## Setting pressure for a target volume per atom in ZrN (rock salt)

Which pressure gives ZrN (rock salt) a volume per atom of 11.691 Å³? The tolerance is 0.020 Å³. Runs with MS2 in GPAW 26.7.0 settle this. Only the settings 0, 2.5, 5 and 10 GPa are available for runs.

A first calculation at 0 GPa yields 11.900 Å³. It is known that pressure lowers the volume per atom. The value reached so far is too high. The next run therefore uses 5 GPa. Its result is 11.686 Å³.

The result matches the target of 11.691 Å³ within the tolerance. The search stops after two runs. Interpolating between the runs gives about 4.88 GPa for exactly 11.691 Å³.